Task: find which of 12 crystals that contain antimony has a longitudinal speed of sound of 4.0 km/s, within 0.1 km/s. The longitudinal speed of sound is calculated for one candidate at a time with PBEsol in the unnamed plane-wave code.

For each candidate, the mean nearest-neighbour distance from earlier calculations is as follows.

```
candidate,mean nearest-neighbour distance (Å)
Ba2ScSbO6 (P4/mmm),2.16
In6Sb5P (Pmm2),2.73
In4SbAs2P (R3m),2.63
Zn2Ge2SbP3 (C2),2.37
Tl2BiSbTe4 (C2/m),3.14
AlGaBSb3 (Imm2),2.49
La4Pt4BiSb3 (P-43m),2.92
Ga4GeSb2Se (I-42m),2.51
Ga3In2Sb5 (R3m),2.68
B3Sb2As (P3m1),2.17
Th2SbIO2 (P4mm),2.67
Ir2Sb (antifluorite),2.60
```

Among crystals that contain antimony, a larger mean nearest-neighbour distance has mostly gone with a lower longitudinal speed of sound in earlier results, and the search uses this to choose the next candidate. The search begins with Ir2Sb, for which the result is 4.5 km/s. The value exceeds the target. Next is In6Sb5P, which has a larger mean nearest-neighbour distance (2.73 Å). Result: 3.6 km/s. A straight line through the last two results puts the target at a mean nearest-neighbour distance of about 2.67 Å. Of the remaining candidates, Th2SbIO2 (2.67 Å) is nearest. It gives 4.0 km/s. That matches the target of 4.0 km/s, so this crystal is the one sought. The search is complete after three runs.